### Finding the pressure that gives TlBiS2 (R-3m) a chosen mean nearest-neighbour distance

Which pressure gives TlBiS2 (R-3m) a mean nearest-neighbour distance of 2.915 Å, within 0.002 Å? We find out by calculation with r2SCAN in VASP. Only the settings 0, 0.5, 1, 1.5 and 2 GPa are open to us.

First run: at 0 GPa, the result is 2.937 Å. At this point the value is too high. A known fact helps here: pressure usually brings the atoms closer together. It points the search toward 0.5 GPa. The value for 0.5 GPa is 2.928 Å.

Fitting a straight line to the last two runs gives about 1.22 GPa. So the next run is at 1 GPa. It gives 2.920 Å. A straight line through the last two runs reaches the target at about 1.31 GPa. The nearest available setting is 1.5 GPa. It gives 2.912 Å. Consider the neighbours 1 GPa and 1.5 GPa. One result lies below 2.915 Å, the other above. Both lie outside the tolerance. The closer of the two is 1.5 GPa, at 2.912 Å. Drawing a straight line between them gives about 1.31 GPa for the target.